Calculations with UPET, using PET-OMAD-S, are employed to determine the thickness of a film with (0001) faces at which the mean nearest-neighbour distance of Mn (hcp) equals 2.3728 Å to within 0.0040 Å. Calculations are, however, available only at 4, 8, 12 and 16.1 Å, so the answer must be drawn from these settings alone.

The first run, at 16.1 Å, gives 2.3884 Å. 12 Å is taken next, because the first run, made at the outermost setting, returned a value that was too high and so left only one direction open. The value at 12 Å is 2.3753 Å. With the target met to within the tolerance, nothing further is required.